# Locating the biaxial strain in the (10-10) plane that yields a desired band gap for BaAlSiH (P3m1)

At which biaxial strain in the (10-10) plane does the band gap of BaAlSiH (P3m1) reach 0.50 eV, within 0.01 eV? We answer this with PBEsol calculations in VASP. Runs can be carried out only at 0, +1, +2 and +3 %, with no intermediate settings.

The search begins at 0 %, with a result of 0.59 eV. The first run used a setting at one end of the available range and gave a value above the target, so only settings on one side remain. The next run, at +1 %, gives 0.54 eV.

A straight line through the last two runs reaches the target at about +1.8 %. The nearest available setting, +2 %, gives 0.51 eV. This lies within the tolerance, and the search ends after three runs.